Finding a crystal with a target longitudinal speed of sound among crystals that contain magnesium

We look for a longitudinal speed of sound of 8.1 km/s, within 0.2 km/s, among 11 crystals that contain magnesium, calculating one candidate at a time with PBE in VASP. Here is the volume per atom of each candidate, as found in earlier calculations.

\begin{tabular}{lrr}
\hline
candidate & structure & volume per atom (Å³) \\
\hline
MgSc4ZnO8 & F-43m & 12.245 \\
MgAlGaSe4 & R3m & 24.681 \\
MgZn2HgO4 & P3m1 & 13.630 \\
MgPdO2 & Pmna & 12.392 \\
Mg5ZnSe6 & Cmmm & 20.628 \\
MgZnRh4O8 & F-43m & 11.439 \\
MgTiO3 & R3c & 10.486 \\
LiMg2Ga & Heusler & 18.572 \\
CaMgAsBr & Pmm2 & 33.488 \\
Mg3As2 & P-3m1 & 21.600 \\
MgScB4 & Immm & 9.874 \\
\hline
\end{tabular}

For crystals that contain magnesium, earlier results suggest that the longitudinal speed of sound is mostly lower when the volume per atom is larger. We let this guide the search.

We start with MgScB4. Its longitudinal speed of sound comes out as 11.0 km/s. Since the value is too high, the next candidate has a larger volume per atom: LiMg2Ga with 18.572 Å³, giving 4.9 km/s. A straight line through the last two results puts the target at a volume per atom of about 14.009 Å³. Of the crystals left, MgZn2HgO4 (13.630 Å³) comes nearest, and it gives 4.8 km/s. MgZn2HgO4 does not follow the rule of thumb, since its result is further from the target. So volume per atom is only a rough guide, and the search continues. Since the value is too low, the next candidate has a smaller volume per atom: MgTiO3 with 10.486 Å³, giving 8.2 km/s. This crystal meets the target within the tolerance, and the search ends after four runs.